Calculations with PBEsol in Quantum ESPRESSO determine the biaxial strain in the (0001) plane at which the minimum direct gap of AlP (wurtzite) comes to 2.683 eV, within 0.020 eV. Settings other than -2.25, -1.5, -0.75 and 0 % are not available.

At -0.75 %, the first result is 2.435 eV. Since the result is too low and the direction is not yet known, a second run at -2.25 % follows, giving 2.676 eV. The target 2.683 eV is met within the tolerance, which ends the search after two runs.